### Which of the crystals that contain silicon has the wanted maximum zone-centre phonon frequency without LO shift

The aim is to find, among 9 crystals that contain silicon, one with a maximum zone-centre phonon frequency without LO shift of 309 cm⁻¹, within 20 cm⁻¹. Candidates are calculated one by one with PBEsol in the unnamed code. Known mean atomic mass of the candidates:

| candidate | mean atomic mass (u) |
|---|---|
| Al4SiSnO10 (Amm2) | 25.92 |
| NiRu2Si6 (I4/mmm) | 47.70 |
| MgBeSi2As4 (I-4) | 48.65 |
| PtSi2 (fluorite) | 83.75 |
| Si3Ge4Sn (R3m) | 61.69 |
| WSiO4 (Cmmm) | 45.99 |
| SrSiO3 (cubic perovskite) | 32.74 |
| HfCu2Si2 (I4/mmm) | 72.35 |
| Pt4SiGe (C2/m) | 146.84 |

In earlier results for crystals that contain silicon, mean atomic mass and maximum zone-centre phonon frequency without LO shift mostly move in opposite directions. A candidate with a higher mean atomic mass is therefore expected to have a lower maximum zone-centre phonon frequency without LO shift. The first candidate is NiRu2Si6, with a maximum zone-centre phonon frequency without LO shift of 387 cm⁻¹. The last result is too high. A higher mean atomic mass points to Si3Ge4Sn (61.69 u), which gives 392 cm⁻¹. Si3Ge4Sn goes against the rule of thumb: its result lies further from the target. The mean atomic mass alone does not decide. The search goes on. Since the value is too high, HfCu2Si2 is tried next for its higher mean atomic mass of 72.35 u. It gives 541 cm⁻¹. The result for HfCu2Si2 moved away from the target, against the rule of thumb. So the mean atomic mass is not all that counts. The search continues. Since the value is too high, PtSi2 is tried next for its higher mean atomic mass of 83.75 u. It gives 303 cm⁻¹. A match. Search finished after four runs.